# Al4Ga2Sb3As3 (Pm): lattice parameter c against share of As replaced by P

We look for the share of As replaced by P at which Al4Ga2Sb3As3 (Pm) has a lattice parameter c of 10.3134 Å. A deviation of up to 0.0100 Å is accepted. Each run is a PET-OMat-S calculation with UPET 0.3.1. Runs are only possible at 0, 33.3, 66.7 and 100 %.

Run 1 is at 100 % and gives 10.2016 Å.

The opening run used one end of the settings. Its value is below what we want. Only the settings on one side can help now. With 66.7 %, the result is 10.2600 Å.

From a linear estimate, the target lies at about 36 %. We pick 33.3 %, the nearest available setting, and get 10.3163 Å.

This matches 10.3134 Å within the tolerance. No further runs are needed.